I looked for the pressure at which the minimum direct gap of Sr2ZrSnO6 (P4/mmm) hits 4.3 eV (tolerance 0.1 eV), using PBE in VASP. Relaxation was done separately, with PBEsol. Runs are only available at 0, 3, 6, 9 and 12 GPa.

A first run at 0 GPa gives 3.9 eV. 3 GPa comes next, because the first run sat at the limit of the settings and fell short, leaving only one side. It gives 4.1 eV. A straight line through the last two runs reaches the target at about 6.0 GPa. The nearest available setting is 6 GPa, which gives 4.3 eV. This is within the tolerance, and the search is done.

The runs described above, in order:

```
pressure (GPa),minimum direct gap (eV)
0,3.9
3,4.1
6,4.3
```